## Picking a crystal by its electron affinity from films that contain antimony

One of 13 films that contain antimony is wanted whose electron affinity is 3.70 eV within 0.03 eV. The electron affinity comes from PBE runs in CP2K, one crystal per run. Relaxation of the structures had been done earlier, with PBEsol. The band gap of each candidate is known from earlier calculations:

```json
[
  {"candidate": "Al2In3SbP4(010)", "crystal structure": "Cm", "film": "6.2 Å", "band gap (eV)": 0.5},
  {"candidate": "Al3Ga2Sb2As3(11-20)", "crystal structure": "R3m", "film": "4.2 Å", "band gap (eV)": 1.5},
  {"candidate": "Al4GaSb2P3(11-20)", "crystal structure": "R3m", "film": "4.1 Å", "band gap (eV)": 1.7},
  {"candidate": "Ga3SbAs2(100)", "crystal structure": "I-4m2", "film": "8.2 Å", "band gap (eV)": 0.7},
  {"candidate": "In3Sb2As(11-20)", "crystal structure": "P3m1", "film": "9.0 Å", "band gap (eV)": 0.8},
  {"candidate": "In2SbP(11-20)", "crystal structure": "R3m", "film": "4.4 Å", "band gap (eV)": 1.5},
  {"candidate": "Al2GaSb3(11-20)", "crystal structure": "P3m1", "film": "8.7 Å", "band gap (eV)": 0.7},
  {"candidate": "InAlSb2(11-20)", "crystal structure": "R3m", "film": "9.0 Å", "band gap (eV)": 0.8},
  {"candidate": "Ga5Sb3As2(11-20)", "crystal structure": "R3m", "film": "4.2 Å", "band gap (eV)": 1.1},
  {"candidate": "BiSbTe2Se(010)", "crystal structure": "Cm", "film": "8.5 Å", "band gap (eV)": 0.4},
  {"candidate": "VGe2Sb(11-20)", "crystal structure": "R3m", "film": "3.6 Å", "band gap (eV)": 0.3},
  {"candidate": "Ga5SbAs4(100)", "crystal structure": "Imm2", "film": "8.1 Å", "band gap (eV)": 0.9},
  {"candidate": "Al6SbAs3P2(10-10)", "crystal structure": "P31m", "film": "6.0 Å", "band gap (eV)": 0.9}
]
```

Among films that contain antimony, a larger band gap has mostly gone with a smaller electron affinity in earlier results, and the search uses this.

1. The first candidate is In2SbP(11-20), with an electron affinity of 3.58 eV.
2. Too low, so next comes a crystal with a smaller band gap: Ga5Sb3As2(11-20), at 1.1 eV. It gives 3.69 eV.

That is the crystal sought. Search complete after two runs.